The question is at which biaxial strain in the (11-20) plane the in-plane stress of NiO (R-3m) reaches -10.37 GPa, within 0.90 GPa. This can be answered with calculations using rigid-ion Morse in LAMMPS. The set of settings is fixed at -2.4, -1.2, +1.2 and +2.4 %, and runs outside that set are not possible.

The first calculation is at +2.4 % and yields 8.52 GPa. Here it helps to recall that more stretching needs more tensile stress. The value is currently too high, so the next run uses -1.2 % and gives -4.85 GPa. A linear estimate based on the last two runs suggests -2.7 %. The closest setting is -2.4 %, and the calculation there gives -10.14 GPa. That counts as a match for the target, and the search is finished after three runs.